# Finding the strain along [0001] under uniaxial stress at which GaAlAs2 (R3m) reaches a chosen transverse strain

Calculations with GFN1-xTB in tblite 0.8.0 are used to find out which strain along [0001] under uniaxial stress brings the transverse strain of GaAlAs2 (R3m) to −0.3 %, to within 0.1 %. No settings other than -3, -1.5, +1.5 and +3 % can be used in the calculations.

Starting at −1.5 %, the calculated value is 0.4 %.
At this stage the value is too high. Since a crystal that is stretched in one direction usually shrinks across it, the search moved to +3 %, and the calculation there gave −0.6 %.
The last two results suggest, using a straight line, that the target lies at about +1.7 %. The run at +1.5 %, the nearest available setting, gives −0.3 %.
The result is within the tolerance, so the search is complete after three runs.